Calculations with PBEsol in VASP are used to find out at which pressure the lattice parameter a of GeO2 (rutile) equals 4.3827 Å, within 0.0030 Å. Only the following settings are available for runs: 0, 3, 6 and 9 GPa.

We begin at 0 GPa and obtain 4.4259 Å. Here pressure usually shortens the lattice parameters. With the value so far too high, that places the next run at 3 GPa, and the result there is 4.4022 Å. If the value changes linearly, the target lies at about 5.5 GPa. So we take 6 GPa, the nearest setting, and find 4.3806 Å. We have reached the target of 4.3827 Å within the tolerance, which ends the search.